At which share of As replaced by P does the mean nearest-neighbour distance of GaAlAs2 (Cm) reach 2.45 Å, within 0.01 Å? This was determined with PBEsol calculations in the unnamed plane-wave code. Only the settings 0, 33.3, 50, 83.3 and 100 % were accessible in the calculations.

At 50 %, the initial value is 2.38 Å. A second run at 100 % is needed, since the first value lies below the target and says nothing about the direction. It returns 2.36 Å. That step led away from the target. On the other side, at 0 %, the value is 2.45 Å. This lies within the tolerance, so the search ends here.